Which of 10 crystals of space group C2/m reaches a Young's modulus of 333.7 GPa, within 10.0 GPa? We answer by computing candidates in turn with MACE-MPA-0 in MACE. Known values of the volume per atom, from earlier calculations, are listed for each candidate in the table.

```
candidate   volume per atom (Å³)
Ti2Ta4N3                    13.1
ZrHfCo4Si4                  13.5
ZrWSn2S8                    23.3
TaMo5N6                     10.2
Mg4ZrHfO8                   12.1
LiAg3Rh2O6                  12.9
Ca3PbO4                     15.3
La5YTa2O14                  15.0
Mg2TiB6                      9.1
ZrHfTiN3                    11.2
```

The choice of candidates follows a trend in earlier results for crystals of space group C2/m. There, a larger volume per atom mostly comes with a lower Young's modulus.

We compute La5YTa2O14 first and obtain 168.7 GPa.

Since the value is below the target, we try TaMo5N6, with a smaller volume per atom of 10.2 Å³. This gives 496.5 GPa.

We draw a straight line through the last two results. It places the target near a volume per atom of 12.6 Å³. The nearest remaining candidate, LiAg3Rh2O6 at 12.9 Å³, gives 97.8 GPa.

The last two results define a straight line. It meets the target at a volume per atom of roughly 11.3 Å³. We take ZrHfTiN3 (11.2 Å³), the nearest candidate left, and obtain 337.0 GPa.

This crystal is therefore the one sought, and the search ends.